# Identification of a crystal with a given ionisation energy among films that contain caesium

The question considered here is which of 10 films that contain caesium has an ionisation energy of 8.137 eV, within 0.300 eV. The ionisation energy is calculated for one candidate at a time with HSE06@PBE in GPAW. The crystal structures had previously been relaxed with PBE, and these calculations were made on the relaxed structures. For each of the candidates, the band gap is already known from previous calculations and is shown below.

```
candidate       crystal structure                   film  band gap (eV)
Cs2O(11-20)                  R-3m                  4.2 Å          1.950
CsI(110)                CsCl type                  9.9 Å          4.153
CsKF2(110)                 P4/mmm                 11.7 Å          6.277
CsCSN(100)                      –  8 Å, S at the surface          4.977
CsRbGeF6(110)               F-43m                  6.4 Å          8.241
CsAlBr4(001)                 Pnma                 10.3 Å          5.508
Cs2IF(11-20)                 R-3m                  9.6 Å          4.340
Cs2PdC2(11-20)              P-3m1                  5.7 Å          1.740
CsBiF6(11-20)                 R-3                  8.2 Å          5.188
Cs2PbCl6(110)               Fm-3m                  3.8 Å          2.910
```

For films that contain caesium, previous results indicate that the ionisation energy is mostly higher where the band gap is larger. The choice of the next candidate is based on this trend.

For CsRbGeF6(110), the first candidate, the calculation yields 9.884 eV. The value lies above the target. The search therefore turns to CsAlBr4(001), whose band gap of 5.508 eV is smaller, and obtains 7.846 eV. Since this result is within the tolerance, the crystal in question is the one looked for.